Density of WN2 (P-6m2) as a function of share of N replaced by P

The share of N replaced by P is sought at which the density of WN2 (P-6m2) comes to 10.96 g/cm³, to within 0.20 g/cm³. Runs use r2SCAN with the unnamed plane-wave code. Calculations are available only at 0, 25, 50, 75 and 100 %.

The search begins at 100 % with a result of 8.23 g/cm³. A value below the target at the end of the range leaves only one direction open. The run with 75 % comes next and gives 9.03 g/cm³. The last two results, joined by a straight line, point to about 15 %. At 25 %, the nearest setting, the result is 11.08 g/cm³. With this run the target of 10.96 g/cm³ is reached within the tolerance, after three runs in all.